The task is to find the share of Y replaced by Lu at which YCd (CsCl type) has a density of states near the Fermi level of 0.820 states/eV per atom, within 0.009 states/eV per atom, using PBEsol in VASP. The choice is limited to 0, 33.3, 66.7 and 100 %, since runs are possible only there.

Starting at 0 %, the value is 0.961 states/eV per atom.

At the first setting, which lies at one end of those available, the value is too high. It follows that the next candidate is 66.7 %. This run gives 0.826 states/eV per atom.

This is within the tolerance, so the search ends after two runs.